Exercise: tuning the bulk modulus of ZnO (zinc blende) through the share of O replaced by S

Problem: at which share of O replaced by S does the bulk modulus of ZnO (zinc blende) reach 101 GPa, within 3 GPa? We answer this with calculations using PBE in VASP. Only the settings 0, 25, 50, 75 and 100 % are available for the calculations.

Step 1: run at 75 %. The value is 80 GPa. We are below the target. To find the direction, we make a second run at 25 %. It yields 108 GPa.

The results at 25 % and 75 % bracket the target. The next run is at 50 %, between the two. This gives 92 GPa. We cannot hit 101 GPa with any available setting. The two neighbours 25 % and 50 % bracket it, but both fall outside the tolerance. The closer one is 25 %, which gives 108 GPa. By linear interpolation, the target corresponds to about 36 %.